# A prescribed mean nearest-neighbour distance for Rb2HgO2 (I4/mmm) and the biaxial strain in the (110) plane required to reach it

The aim is to find the biaxial strain in the (110) plane that brings the mean nearest-neighbour distance of Rb2HgO2 (I4/mmm) to 2.3034 Å, within 0.0020 Å. This is done by a sequence of calculations with PET-OMat-S+D3(BJ) in UPET 0.3.1. The settings open to calculation are restricted to -3, -2, -1 and 0 %.

A first calculation is made at -2 %, giving 2.2723 Å.

The value obtained so far is too low. Since stretching a crystal usually moves its atoms apart, the next run is made at -1 %, which gives 2.2884 Å.

A straight line through the last two runs reaches the target at about -0.1 %. The nearest available setting is 0 %, which gives 2.3041 Å.

This value lies within the tolerance of the target, so the search is concluded after three runs.